## Dependence of the mean nearest-neighbour distance of Ga2Pt (antifluorite) on pressure

For Ga2Pt (antifluorite), we seek the pressure at which the mean nearest-neighbour distance comes to 2.576 Å within 0.002 Å, using PBE calculations in GPAW. Calculations are available only at 0, 2, 4 and 6 GPa, so the answer must be chosen from these settings.

Starting at 0 GPa gives 2.603 Å. The value so far is too high. Since pressure usually brings the atoms closer together, the next run uses 2 GPa, which gives 2.588 Å. A linear estimate places the target at about 3.6 GPa. At 4 GPa, the nearest available setting, the result is 2.575 Å. At 4 GPa, the result of 2.575 Å is close enough to 2.576 Å. In total the search took three runs.